For ScAlGaInO6 (R3), we looked for the strain along [0001] under uniaxial stress at which the minimum direct gap was 5.056 eV, give or take 0.005 eV. We ran HSE06 in the unnamed code at one setting after another. All structures had been relaxed with LDA before we ran the calculations described here. We could only run calculations at -1.5, -0.75, 0, +0.75 and +1.5 %, so we limited the search to these settings.

Our first run was at 0 %. It gave 5.085 eV.

The result was too high. With only one point we could not know which way to go, so a second run at −1.5 % followed. It gave 5.127 eV.

A straight line through the last two runs reached the target at about +1.04 %. The nearest setting available was +0.75 %, which gave 5.057 eV.

That result fell within the tolerance of the target, and we ended the search after three runs.